Aim of this series: the pressure giving TiCl2 (CdI2 type) a lattice parameter a of 3.219 Å within 0.002 Å, found from runs with PBE+D3(BJ) in the unnamed code. The runs were limited to 0, 0.5, 1 and 1.5 GPa. No other settings were possible.

First run at 0 GPa: 3.244 Å. Since the value was too high and pressure usually shortens the lattice parameters, the setting was moved to 1 GPa. That run gave 3.224 Å. Right direction, too short a step. Continued to 1.5 GPa: 3.215 Å. Neither 1 GPa nor 1.5 GPa gave a result within the tolerance, although the target of 3.219 Å fell between them and no setting lay between the two. The nearest result was 3.215 Å, from 1.5 GPa. Interpolating linearly between them gave an estimate of about 1.28 GPa.

Each run described above is listed here in the order it was done.

\begin{tabular}{lr}
\hline
pressure (GPa) & a (Å) \\
\hline
0 & 3.244 \\
1 & 3.224 \\
1.5 & 3.215 \\
\hline
\end{tabular}